The question is which of 9 crystals of space group Imm2 has a minimum direct gap of 0.97 eV, to within 0.08 eV. Candidates are calculated one after the other with mTASK in VASP. The crystal structures were relaxed beforehand with r2SCAN.

The candidates and their known mean atomic masses are listed below.

```
candidate  mean atomic mass (u)
Zn3TeSeS                   72.5
Ga2In3As5                  85.9
In3Sb2P                   103.2
In2SeS2                    74.5
Cd3TeSeS                   96.0
Al2SeS2                    39.4
Al3Sb2P                    59.2
Ga3Sb2P                    80.6
Ga2SeS2                    56.5
```

In crystals of space group Imm2, the minimum direct gap and the mean atomic mass have mostly varied in opposite directions in earlier results. The search relies on this tendency when choosing candidates.

The calculation begins with Ga2In3As5 and yields 0.77 eV. The result is below the target. Moving to a lower mean atomic mass leads to In2SeS2, whose mean atomic mass is 74.5 u. The calculation gives 1.85 eV. A linear estimate based on the two most recent results suggests a mean atomic mass of about 83.8 u. The nearest remaining crystal is Ga3Sb2P, whose mean atomic mass is 80.6 u. It gives 0.97 eV. It meets the target of 0.97 eV within the tolerance. The search ends after three runs.